# Adjusting the electron affinity of SrAlGaSe4 (P4/nbm) by thickness of a film with (100) faces

The question addressed here is which thickness of a film with (100) faces gives SrAlGaSe4 (P4/nbm) an electron affinity of 3.30 eV, with a tolerance of 0.04 eV. The answer is obtained from HSE06 calculations in VASP. Runs can be carried out at 3.8, 7.7, 11.5 and 15.3 Å only.

An initial calculation at 11.5 Å yields 3.57 eV. The value exceeds the target, but one run alone does not indicate the direction of change. A second calculation at 7.7 Å gives 3.32 eV. As this lies within the tolerance, the search terminates here.